Which of 9 crystals of space group C2 has an effective electron mass of 0.74 mₑ, within 0.04 mₑ? I calculate the effective electron mass with LDA in GPAW, one candidate at a time. Before these calculations, I relaxed the crystal structures with a different method, PBEsol.

Before starting, I list the minimum direct gap of the candidates, which earlier calculations have already provided.

| candidate | minimum direct gap (eV) |
|---|---|
| Si3SnO8 | 3.4 |
| Si4GeSnO12 | 3.7 |
| TiGe2O6 | 4.2 |
| GeC3O8 | 4.1 |
| Li2Ga2TeO3 | 1.8 |
| Si2CO6 | 6.3 |
| TiGeO4 | 4.2 |
| Li2Ga2TeSe3 | 1.9 |
| Zn2BeHgTe4 | 0.9 |

For crystals of space group C2, a larger minimum direct gap has mostly gone with a larger effective electron mass in earlier results, and this guides my choice.

I start with Li2Ga2TeSe3. The calculation gives 0.22 mₑ. The result is below the target. I therefore choose Si3SnO8, with a larger minimum direct gap of 3.4 eV, and get 0.74 mₑ. That fits 0.74 mₑ within the tolerance, and the search ends after two runs.